Adjustment of biaxial strain in the (001) plane for a prescribed maximum zone-centre phonon frequency without LO shift of ZrTiO4 (Pmma)

Calculations with PBEsol in VASP were used to determine the biaxial strain in the (001) plane at which the maximum zone-centre phonon frequency without LO shift of ZrTiO4 (Pmma) reaches 737 cm⁻¹, within 4 cm⁻¹. No settings other than -4.5, -3, -1.5 and 0 % were considered in the calculations.

The search is started at 0 %, where 673 cm⁻¹ is obtained. A value that was too low was obtained in the first run, which used one of the two extreme settings. The remaining candidates all lay on one side, and -1.5 % was taken next. The result was 706 cm⁻¹.

The target is estimated at about -2.9 % by a straight line through the two latest runs. The nearest setting that can be used is -3 %, and it gives 735 cm⁻¹. The deviation from the target is within the tolerance. The search was therefore closed.